**Finding a crystal with a given band gap among crystals of 5 elements**

Among 11 crystals of 5 elements, we look for one with a band gap of 0.40 eV ± 0.10 eV. Candidates are calculated one by one with r2SCAN in GPAW. The calculations start from structures that had already been relaxed with PBE. The mean atomic mass of each candidate is known in advance and given below.

| candidate | mean atomic mass (u) |
|---|---|
| ScInSiGeO7 (P1) | 33.86 |
| Zn2Al2GaInO8 (Cm) | 35.52 |
| Cd2Pb2Te2SeS (Pm) | 125.68 |
| ZrSi2GeN4O2 (P1) | 30.80 |
| CeYCu4Si2Ge2 (P4mm) | 68.46 |
| Sr2Ca2LiGaAs4 (Cm) | 63.17 |
| Li2CuTeS3I (Cm) | 53.51 |
| SrLaNbZnO6 (F-43m) | 48.08 |
| Zn3AlGa2In3O12 (Cm) | 42.81 |
| AlGaIn8As4P6 (P1) | 75.04 |
| KBe2BO3F2 (R32) | 17.10 |

Earlier results for crystals of 5 elements show that those with a higher mean atomic mass mostly have a smaller band gap. This guides the choice.

We begin with Zn3AlGa2In3O12. Its band gap comes out as 1.79 eV. The value is too high. Moving to a higher mean atomic mass, we take Sr2Ca2LiGaAs4, whose mean atomic mass is 63.17 u, and obtain 0.38 eV. The result meets the target, so this crystal ends the search.